## Pressure as a control on the lattice parameter a of CaGeH2O4 (I-42d)

The task: find the pressure at which CaGeH2O4 (I-42d) has a lattice parameter a of 7.0623 Å, within 0.0100 Å. We calculate with CHGNet 0.3.0 in the chgnet package. Runs are available at 0, 3, 6 and 9 GPa and at no other setting, so the answer must be one of these.

We start with 6 GPa and obtain 7.0385 Å. The last value is too low, and pressure usually shortens the lattice parameters. So we step to 0 GPa, where the calculation returns 7.1761 Å.

The target lies between the results at 0 GPa and 6 GPa, so we run next at 3 GPa, between the two. It gives 7.1010 Å. No available setting meets the tolerance. The target of 7.0623 Å falls between 3 GPa and 6 GPa, of which 6 GPa comes closer with 7.0385 Å. Interpolating linearly between them, we expect the target at roughly 4.9 GPa.